### Crystals that contain iodine screened for a target formation energy

The task is to find a crystal among 11 crystals that contain iodine whose formation energy is -0.4722 eV/atom. A deviation of 0.0600 eV/atom is allowed. We calculate one candidate after another with PET-OMAD-S in UPET.

We start from known values. The table shows the volume per atom of each candidate, taken from earlier calculations.

```
candidate	volume per atom (Å³)
K2InBiI6 (Fm-3m)	46.40
Li4HI3 (Pm-3m)	23.32
Ba4I7Cl (Pm)	39.00
CsRbSnI2Br4 (I-4m2)	37.13
Na4H3I (Pm-3m)	22.37
CsI (rock salt)	55.55
AuHgTeI (Pmma)	32.23
Zn2PI (P-6m2)	20.50
AgHgTeI (Pmma)	33.89
Li4H3I (Pm-3m)	15.70
Cu2AuI3 (P3m1)	28.28
```

Earlier data on crystals that contain iodine help here. In these, the formation energy is mostly lower where the volume per atom is larger. This tells us which candidate to try.

Zn2PI is calculated first. Its formation energy is -0.1401 eV/atom. The result is above the target. The next candidate should have a larger volume per atom. We take Cu2AuI3, whose volume per atom is 28.28 Å³. It gives -0.1457 eV/atom. The last result is too high. We therefore try AgHgTeI, whose volume per atom of 33.89 Å³ is larger. This gives -0.2113 eV/atom. Too high. We move to a larger volume per atom and choose Ba4I7Cl (39.00 Å³). The result is -2.0330 eV/atom. This is too low. So we pick a crystal with a smaller volume per atom: CsRbSnI2Br4, with 37.13 Å³. It gives -1.2557 eV/atom. The search ends here without a match. Based on the results so far and the rule that guided the search, the wanted crystal should have a volume per atom between 33.89 Å³ and 37.13 Å³. None of the untried candidates has a volume per atom in that range. The closest result was that of AgHgTeI, with -0.2113 eV/atom. The search took five runs in total.